To find the biaxial strain in its plane at which NbMoS4 (single layer) attains a film height of 3.149 Å, within 0.005 Å, we performed a series of GFN1-xTB calculations with tblite. Since runs are possible only at 0, +1, +2 and +4 %, the answer is restricted to these values.

The search started from 0 %, which gives a value of 3.179 Å. With the first run at the edge of the range giving too high a value, the search could continue in one direction only, and the run at +2 % then gave 3.125 Å. Drawing a straight line through the last two points suggests that the target is reached at roughly +1.1 %. At the nearest available setting, +1 %, the calculation yields 3.151 Å. This value lies within the tolerance, so the search was complete after three runs.